The aim was to find the pressure at which the lattice parameter a of IrWMoO9 (P4mm) reached 3.7710 Å, within 0.0030 Å. This was answered with PBEsol calculations in GPAW 26.7.0. No runs were possible between or beyond the listed settings, which were 0, 3, 6 and 12 GPa.

At 3 GPa, the first run gave 3.7560 Å. The value so far was too low. Since pressure usually shortens the lattice parameters, the next run used 0 GPa, which gave 3.7723 Å. With this the target was reached within the tolerance. The search took two runs in total.